We screen 11 crystals that contain phosphorus for a density of 3.284 g/cm³, with a tolerance of 0.100 g/cm³. Each calculation uses r2SCAN+rVV10 in VASP and treats a single candidate.

The following table gives the known mean atomic mass for all candidates.

```
candidate	structure	mean atomic mass (u)
ScPbPI2	P-6m2	107
AlInP2	Cm	51
Ga2PN	Amm2	46
GaIn3Sb3P	Pmm2	101
GaAlP2	P-4m2	40
NiPS3	C2/m	37
AlPS4	I-4	31
Ni2P2Se3S3	R3	51
AlIn3P4	P3m1	62
Al2B2PN3	P-6m2	19
Mo2PSe2	R-3m	76
```

Earlier results for crystals that contain phosphorus show that a higher mean atomic mass mostly goes with a higher density. This trend guides the choice of candidates.

The first candidate is Mo2PSe2. Its density comes out as 6.651 g/cm³. The value lies above the target, so we move to a lower mean atomic mass. AlPS4 has 31 u and gives 2.342 g/cm³. We draw a straight line through the last two results. It places the target near a mean atomic mass of 41 u. The nearest remaining candidate, GaAlP2 at 40 u, gives 3.252 g/cm³. It matches 3.284 g/cm³ within the tolerance. The search ends after three runs.